To find the pressure at which the mean nearest-neighbour distance of Co3RuSi8 (R-3m) comes to 2.2812 Å, give or take 0.0010 Å, I did a series of PBEsol runs in VASP. The only settings available for runs are 0, 2, 4, 6 and 8 GPa.

Starting at 0 GPa, I get 2.2929 Å. The result so far is too high. Since pressure usually brings the atoms closer together, I moved to 2 GPa, which gives 2.2853 Å.

The linear estimate from the last two points is about 3.1 GPa. I ran the closest available setting, 4 GPa, and got 2.2780 Å. The search ends without a match. The target of 2.2812 Å lies between the results for 2 GPa and 4 GPa, which are neighbouring settings, but neither is within the tolerance. The closest is 4 GPa, with 2.2780 Å. A straight line between the two results reaches the target at about 3.1 GPa.